Calculations with PBE in SIESTA 5.4.2 were used to find the biaxial strain in the (0001) plane at which Ta2C (CdI2 type) has a density of 15.309 g/cm³, within 0.040 g/cm³. Runs can only be carried out at the following settings: -2, -1, 0, +1 and +2 %.

A value of 14.854 g/cm³ was obtained from the first run, at 0 %. It is known that stretching a crystal usually lowers its density. With the current value too low, the search was therefore moved to -2 %, where 15.293 g/cm³ was found. With this result the target of 15.309 g/cm³ is reached within the tolerance, and the search was ended after two runs.